### Which biaxial strain in the (0001) plane gives ZnCdSn2O6 (R3) the desired effective hole mass

The goal is an effective hole mass of 2.286 mₑ for ZnCdSn2O6 (R3), within 0.020 mₑ. We vary the biaxial strain in the (0001) plane and calculate with LDA in SIESTA 5.4.2. The structures come from an earlier relaxation with PBE. Calculations are available only at -2.4, -1.6, -0.8 and 0 %.

Run one uses 0 % and gives 2.674 mₑ. The search began at an end of the available settings. That result exceeds the target. The next candidate is -1.6 %, on the only side left. It yields 2.523 mₑ. This moves toward the target but falls short. At -2.4 %, further on, the result is 2.287 mₑ. The target is reached within the tolerance. In total, three runs were made.